# Which share of Ge replaced by Si brings the volume per atom of Ge (diamond) to a set value

For Ge (diamond), the volume per atom is to be brought to 22.8 Å³, within 0.1 Å³, by choosing the share of Ge replaced by Si. Calculations with PBEsol in VASP at different settings settle the question. Here the available settings are 0, 25, 50, 75 and 100 %, and results exist for no others.

We begin at 25 % and obtain 22.0 Å³.

That lies below the target. To learn which way to move, we add a run at 0 %, which gives 22.8 Å³. The result agrees with 22.8 Å³ to within the tolerance, and no further runs are needed.